Among 11 crystals of three elements, one with a volume per atom of 12.885 Å³ (tolerance 0.600 Å³) is sought. Each candidate is calculated separately, PET-OMat-S in UPET. Each candidate's mean atomic mass is known in advance, as follows:

| candidate | mean atomic mass (u) |
|---|---|
| Ge2TeSe (Cm) | 88.0 |
| AlNi2As (Pmn2_1) | 54.8 |
| CoIrSi2 (Pmn2_1) | 76.8 |
| Fe4Co3Pd (Im-3m) | 63.3 |
| Al2In7Ni6 (R3) | 80.7 |
| Ta6CN2 (P312) | 125.1 |
| Ga3InP4 (R3m) | 56.0 |
| ZrHf3Se8 (P2/m) | 104.9 |
| TaVH (Cm) | 77.6 |
| GeSiO3 (Amm2) | 29.7 |
| GeSnPb2 (P3m1) | 151.4 |

In earlier results for crystals of three elements, mean atomic mass and volume per atom mostly rise together: a higher mean atomic mass goes with a larger volume per atom. The next candidate is chosen on that basis. The search starts at Ga3InP4, which gives a volume per atom of 22.229 Å³. Above target. Next is GeSiO3, with a lower mean atomic mass of 29.7 u: 12.049 Å³. To bring the value up, AlNi2As is chosen for its higher mean atomic mass (54.8 u). Result: 13.423 Å³. This crystal matches the target within the tolerance, which ends the search after three runs.